The task is to locate the biaxial strain in the (11-20) plane at which Ti5Ge3 (P6_3/mcm) reaches a density of 6.306 g/cm³, with a tolerance of 0.010 g/cm³. Calculations were done with PBEsol in GPAW 26.7.0. Only the following settings can be checked: -3, -2, -1 and 0 %.

Starting at -2 % yields 6.218 g/cm³. Current result: too low. It is known that stretching a crystal usually lowers its density. That points to -3 %, which gives 6.303 g/cm³. That is within tolerance of the target, so the search stops here.